## A hunt through crystals that contain silicon for a target minimum direct gap

We are looking for a crystal with a minimum direct gap of 1.5 eV, within 0.1 eV, among 13 crystals that contain silicon. The minimum direct gap of each candidate is calculated with SCAN in VASP, one by one. These calculations start from structures that had already been relaxed with another method, PBEsol.

The mean atomic mass of every candidate is already known:

\begin{tabular}{lrr}
\hline
candidate & structure & mean atomic mass (u) \\
\hline
Si3Sn & Fmm2 & 50.74 \\
Si2SnO6 & C222 & 30.10 \\
SiSnC2 & P-4m2 & 42.70 \\
Na2Si2Se5 & Cmcm & 55.22 \\
Zr3Si3N8 & R-3m & 33.57 \\
SiGe3 & Cm & 61.49 \\
SiGeO4 & Cmmm & 27.45 \\
Fe4Si3Ge & R3 & 47.53 \\
HfSi3O8 & C2/m & 32.56 \\
Si14GeSn & P-42m & 36.53 \\
Si5Ge & P3m1 & 35.51 \\
HfSi2SnO8 & I-4m2 & 40.11 \\
SiO2 & P3\_221 & 20.03 \\
\hline
\end{tabular}

The choice is guided by a pattern seen earlier in crystals that contain silicon. Those whose mean atomic mass is higher mostly have a smaller minimum direct gap.

1. We start with HfSi2SnO8, which comes out at 3.6 eV.
2. The value lies above the target. A crystal with a higher mean atomic mass should help, so Na2Si2Se5 (55.22 u) is next, giving 3.0 eV.
3. The result is above the target, so we turn to a crystal with a higher mean atomic mass, namely SiGe3 (61.49 u), which gives 0.6 eV.

Here the search runs out of options. The results and the rule behind the search agree that the mean atomic mass should lie between 55.22 u and 61.49 u, and no candidate we have not yet tried comes within those bounds. For comparison, SiGe3 got closest, at 0.6 eV.